The biaxial strain in the (0001) plane is varied until the calculated electronic permittivity of Al4Se3S (P3m1) comes within 0.01 of 6.56. All runs use PBE+D3(BJ) in VASP. Runs are restricted to the settings -0.8, 0, +0.8 and +1.6 %.

The initial run is made at 0 % and gives 6.61. Since the value is too high and its dependence on the setting is not yet known, a further run is made at +0.8 %. It gives 6.56. With 6.56 at +0.8 %, the target is met after two runs.